Search over pressure for Ni2SeO (P4/mmm). Goal: lattice parameter c = 4.4795 Å within 0.0030 Å. Runs: PBEsol, Quantum ESPRESSO. Runs are available only at 0, 2.5, 5 and 7.5 GPa.

Start at 0 GPa. Result: 4.5379 Å. Value so far is too high. Since pressure usually shortens the lattice parameters, the next setting is 5 GPa, which gives 4.4981 Å. From a linear fit to the last two runs, target near 7.3 GPa. Closest setting 7.5 GPa gives 4.4796 Å. This is within the tolerance around the target of 4.4795 Å, so the search ends here after three runs.